## Data on films with (100) faces: selection by ionisation energy

Sought: a crystal among 8 films with (100) faces whose ionisation energy is 4.389 eV, within 0.090 eV. The ionisation energy is obtained with PBE+U in SIESTA, for one candidate at a time. Relaxation of the crystal structures had been carried out with PBE in advance. Earlier calculations provide the band gap of every candidate. The values are shown below.

| candidate | crystal structure | film | band gap (eV) |
|---|---|---|---|
| MgCoO2(100) | Pmn2_1 | 6.6 Å | 1.463 |
| ZrTiO4(100) | Pmn2_1 | 3.9 Å | 4.252 |
| HfTiO4(100) | P2_1 | 9.9 Å | 2.625 |
| SrTiO3(100) | I4/mcm | 5.6 Å | 3.405 |
| Mg2Ti3O8(100) | C2/m | 9.7 Å | 3.495 |
| Sr2HfTiO6(100) | I4/m | 5.7 Å | 3.788 |
| MgTiO3(100) | C2/m | 6.3 Å | 4.116 |
| NaCuO2(100) | C2/m | 11.5 Å | 0.682 |

The choice was guided by earlier results for films with (100) faces, in which the ionisation energy is mostly higher where the band gap is larger.

For the first candidate, MgTiO3(100), a value of 7.309 eV is found.

The last value lies above the target. Moving to a smaller band gap, MgCoO2(100) (1.463 eV) is calculated, and 4.441 eV is obtained.

The target of 4.389 eV is matched within the tolerance by this crystal, and the search was closed after two runs.